This entry searches 11 crystals that contain arsenic for one with a phonon-limited electron mobility at 300 K of 4232.87 cm²/(V s), within 200.00 cm²/(V s). Candidates are calculated one by one with r2SCAN in VASP. Mobilities combine HSE06 bands (VASP) with GGA electron–phonon couplings (Quantum ESPRESSO).

Earlier calculations give the effective electron mass of each candidate:

\begin{tabular}{lr}
\hline
candidate & electron mass (mₑ) \\
\hline
In3AsP2 (I-4m2) & 0.050 \\
AlAs (zinc blende) & 0.313 \\
InAsO3 (R3m) & 0.481 \\
ZnAlAsSe (R3m) & 0.143 \\
SrAsH (R3m) & 0.375 \\
SrCa2As2 (P-3m1) & 0.710 \\
GaInAsP (Pmm2) & 0.061 \\
GaAs (zinc blende) & 0.050 \\
AlGa2InAs4 (P-4m2) & 0.061 \\
Al2AsP (R3m) & 0.322 \\
AlIn2AsP2 (I-4m2) & 0.110 \\
\hline
\end{tabular}

For crystals that contain arsenic, earlier results indicate that the phonon-limited electron mobility at 300 K is mostly lower where the effective electron mass is larger. The search uses this to decide which candidate to try. Starting with ZnAlAsSe gives a phonon-limited electron mobility at 300 K of 1044.77 cm²/(V s). This is too low. The next candidate is In3AsP2, whose effective electron mass is smaller, at 0.050 mₑ. It gives 6259.84 cm²/(V s). By a straight line through the two latest results, the target lies near an effective electron mass of 0.086 mₑ. AlIn2AsP2 is closest among the rest, at 0.110 mₑ, and gives 2558.89 cm²/(V s). Below the target. A smaller effective electron mass is needed, so GaInAsP comes next, with 0.061 mₑ. Its result is 4317.46 cm²/(V s). That matches 4232.87 cm²/(V s). Search done after four runs.